For Zn2CdP2 (P-42m), we look for the pressure at which the lattice parameter a comes to 5.5073 Å, allowing a deviation of 0.0200 Å. Each run uses WC in SIESTA. Calculations are available only at the following settings: 0, 5, 10 and 15 GPa.

The first run, at 0 GPa, gives 5.7333 Å.

The value so far is too high. Because pressure usually shortens the lattice parameters, the next setting should lie on the side this indicates, so we try 10 GPa. It gives 5.5476 Å.

That step went the right way but not far enough, so the next run is at 15 GPa, further on. It gives 5.4628 Å.

Both neighbours, 10 GPa and 15 GPa, miss the target of 5.5073 Å, although it lies between their results. The nearer is 10 GPa, with 5.5476 Å. By linear interpolation, the target would be met at about 12.4 GPa.